The question addressed here is which biaxial strain in the (0001) plane gives ZnSiN2 (R-3m) a volume per atom of 8.32 Å³, to within 0.02 Å³. Runs are carried out with PBEsol in Quantum ESPRESSO 7.5. The available runs are restricted to -1.6, -0.8, 0, +0.8 and +1.6 %.

At 0 %, the starting point, the result is 8.53 Å³.

The value so far is too high. Since stretching a crystal usually gives it more volume, the next setting lies on the side this indicates, and -1.6 % gives 8.31 Å³. This is within tolerance of the target, so the search ends here.